Selection of a crystal with a required elastic constant C12 from crystals that contain hafnium

Which of 8 crystals that contain hafnium has an elastic constant C12 of 113.2 GPa, to within 7.0 GPa? Candidates are calculated one after another with optB88-vdW in SIESTA. For each candidate, the volume per atom is available from earlier work and appears in the table below.

<table>
<tr><th>candidate</th><th>structure</th><th>volume per atom (Å³)</th></tr>
<tr><td>HfS2</td><td>CdI2 type</td><td>22.1</td></tr>
<tr><td>ZrHfN2</td><td>P4/mmm</td><td>12.0</td></tr>
<tr><td>HfGeN2</td><td>P4/mmm</td><td>12.2</td></tr>
<tr><td>HfSeS</td><td>P-3m1</td><td>24.2</td></tr>
<tr><td>HfSeS</td><td>P3m1</td><td>24.0</td></tr>
<tr><td>HfO2</td><td>P4_2/nmc</td><td>11.3</td></tr>
<tr><td>HfTe2</td><td>CdI2 type</td><td>31.3</td></tr>
<tr><td>HfSe2</td><td>CdI2 type</td><td>25.6</td></tr>
</table>

Earlier results for crystals that contain hafnium show that those with a larger volume per atom mostly have a lower elastic constant C12. This trend guides the choice of the next candidate.

ZrHfN2 is taken as the starting candidate, and its elastic constant C12 is found to be 204.0 GPa. With the value too high, HfS2 is chosen next for its larger volume per atom of 22.1 Å³. The calculation returns 29.1 GPa. This lies below the target. With its smaller volume per atom of 12.2 Å³, HfGeN2 is calculated next and gives 131.8 GPa. After three runs, the search is closed without a result. The rule used to select candidates, taken together with the values already computed, places the required volume per atom between 12.2 Å³ and 22.1 Å³. No untried candidate lies in this range. Of the crystals examined, HfGeN2 came nearest, with 131.8 GPa.